**Search over the pressure for a target density in NbSe2 (P6_3/mmc)**

The target is a density of 6.989 g/cm³ ± 0.020 g/cm³ for NbSe2 (P6_3/mmc). The pressure is varied and each setting is evaluated with PBE+D3(BJ) in VASP. Calculations are available only at the following settings: 0, 1, 2 and 3 GPa.

The first setting, 3 GPa, yields 7.089 g/cm³. The result so far is too high. Given that pressure raises the density, 1 GPa is chosen next and yields 6.871 g/cm³. From a straight line through the last two runs, the target lies at about 2.1 GPa. The run at 2 GPa, the closest available setting, gives 6.984 g/cm³. This agrees with the target within the tolerance. The search ends after three runs.